Setting the volume per atom of Fe2CoNi3Pt2 (C2/m) by varying the share of Ni replaced by Mn

Our question concerns Fe2CoNi3Pt2 (C2/m): which share of Ni replaced by Mn yields a volume per atom of 12.87 Å³ within 0.05 Å³? We proceed by running PBE calculations in the unnamed code. Calculations are available only at 0, 33.3, 66.7 and 100 %, so the answer has to be one of these settings.

At 0 %, the starting point, the result is 12.56 Å³.

Starting from the end of the range gave a value that was too low. That leaves settings on one side only. With 33.3 % the result is 12.84 Å³. That is close enough to 12.87 Å³, and the search stops after two runs.